### The ionisation energy of InAs (zinc blende) as a function of thickness of a film with (110) faces, with a search for a target value

I look for the thickness of a film with (110) faces at which the ionisation energy of InAs (zinc blende) comes to 4.95 eV, within 0.01 eV, using LDA in GPAW 26.7.0. The calculations start from structures previously relaxed with r2SCAN. My calculations cover 4.3, 8.6, 12.9 and 17.2 Å and nothing else.

The run at 8.6 Å comes first and gives 5.02 eV. That is too high, and from one run I cannot tell which way to go, so I make a second run at 17.2 Å. It gives 4.93 eV. Since the target falls between the runs at 8.6 Å and 17.2 Å, I run next at 12.9 Å in between and get 4.95 eV. It meets the target of 4.95 eV within the tolerance, so I made no further runs.